The aim is to find, among 10 crystals that contain indium, one with a transverse speed of sound of 1.72 km/s, to within 0.03 km/s. Candidates are calculated one after another with vdW-DF-cx, using SIESTA 5.4.2.

The table below collects the mean nearest-neighbour distance for every candidate, as found in earlier calculations.

| candidate | structure | mean nearest-neighbour distance (Å) |
|---|---|---|
| Sc2AlInN4 | P4/mmm | 2.117 |
| InAs | rock salt | 2.854 |
| YIn3 | Cu3Au type | 3.244 |
| Li2InNi | F-43m | 2.684 |
| InP | zinc blende | 2.569 |
| In2CdTe4 | I-4 | 2.831 |
| In2CdSe4 | I-4 | 2.634 |
| In2CdSiAs4 | I-42m | 2.496 |
| LiIn2Ir | Heusler | 2.819 |
| InSe | NiAs type | 2.962 |

The choice is guided by a trend seen earlier for crystals that contain indium. Those with a larger mean nearest-neighbour distance mostly show a lower transverse speed of sound.

The search begins with In2CdSiAs4, whose transverse speed of sound is 2.24 km/s.

Since the value lies above the target, we take In2CdSe4, whose mean nearest-neighbour distance is larger at 2.634 Å. Its result is 1.71 km/s.

So this crystal meets the target 1.72 km/s, and no further candidates need to be checked.